Target: an elastic constant C44 of 45.46 GPa, within 9.00 GPa. Candidates: 15 crystals of the Cu3Au type. I calculate them one by one with r2SCAN, in GPAW 26.7.0.

Earlier calculations give the mean nearest-neighbour distance of each candidate:

```
candidate  mean nearest-neighbour distance (Å)
Mg3Sn                                     3.15
CuAu3                                     2.85
NaPb3                                     3.46
GaFe3                                     2.59
CaPb3                                     3.47
Au3Pd                                     2.89
TiZn3                                     2.75
ZrZn3                                     2.85
YSn3                                      3.32
AuPt3                                     2.83
YTl3                                      3.34
Ru3W                                      2.71
Mn3Pb                                     2.95
NbIr3                                     2.76
Ni3Ru                                     2.52
```

I rely on a trend seen in earlier results for crystals of the Cu3Au type: a larger mean nearest-neighbour distance usually means a lower elastic constant C44. I begin with YSn3 and get an elastic constant C44 of 29.45 GPa. Too low a result was obtained, and the next candidate, Mg3Sn, was picked for its smaller mean nearest-neighbour distance of 3.15 Å. Its result is 27.09 GPa. Against expectation, Mg3Sn ends up further from the target. Other things besides the mean nearest-neighbour distance matter. I carry on. With the value too low, a candidate with a smaller mean nearest-neighbour distance follows. Mn3Pb, whose mean nearest-neighbour distance is 2.95 Å, gives 23.49 GPa. The result for Mn3Pb moved away from the target, against the rule of thumb. So the mean nearest-neighbour distance is not all that counts. I continue. Since the value is too low, the next candidate should have a smaller mean nearest-neighbour distance. We take CuAu3, with 2.85 Å, which gives 41.01 GPa. So this is the one, and I stop here.